The aim is to find the biaxial strain in the (001) plane at which the in-plane stress of Pt4Ru (I4/mmm) reaches 1.3 GPa, within 0.3 GPa. This is determined with SevenNet-0 calculations in SevenNet 0.13.0. Runs are available at -1.5, -0.75, +0.75 and +1.5 % and at no intermediate or further settings.

The first calculation is done at −0.75 % and gives −1.5 GPa. Because more stretching needs more tensile stress, a value that is too low indicates which side to search. The next setting was +1.5 %, and the result was 2.5 GPa. A linear estimate based on the last two runs gives +0.83 %. This is rounded to the nearest available setting, +0.75 %, which gives 1.3 GPa. Since this is close enough to 1.3 GPa, the search is complete.

For reference, the runs described above are collected in the table below in the order in which they were made.

| strain (%) | in-plane stress (GPa) |
|---|---|
| −0.75 | −1.5 |
| 1.5 | 2.5 |
| 0.75 | 1.3 |